This part of the work searches over pressure for ZrTiS4 (P-4m2) until its volume per atom matches 17.593 Å³ to within 0.060 Å³, using PBEsol calculations in VASP 6.6.1. We can carry out the calculations at 0, 2, 4, 6 and 8 GPa, and at no other settings.

At 0 GPa, the starting point, the result is 18.805 Å³. Our current value is too high, and pressure lowers the volume per atom. That tells us which side to search, so the next setting was 4 GPa, giving 18.127 Å³. The linear estimate from the two most recent runs is about 7.2 GPa, so we went to the nearest available setting, 8 GPa. That gives 17.555 Å³. With that inside the tolerance, we can stop. The search used three runs altogether.